**Search over pressure for a target mean nearest-neighbour distance of TaB2 (P6/mmm)**

Using UPET with PET-OMAD-S, I looked for the pressure at which the mean nearest-neighbour distance of TaB2 (P6/mmm) came to 1.987 Å, allowing a deviation of 0.001 Å. Runs were possible at 0, 2, 4 and 8 GPa and at no other settings.

I started at 0 GPa, which gave 1.996 Å. With the result too high, I used the fact that pressure usually brings the atoms closer together to pick the side of the next step. 2 GPa gave 1.992 Å. The last two runs, joined by a straight line, pointed to about 4.5 GPa. The closest setting I could use was 4 GPa, and it gave 1.987 Å. That was within the tolerance of the target, so the search stopped there.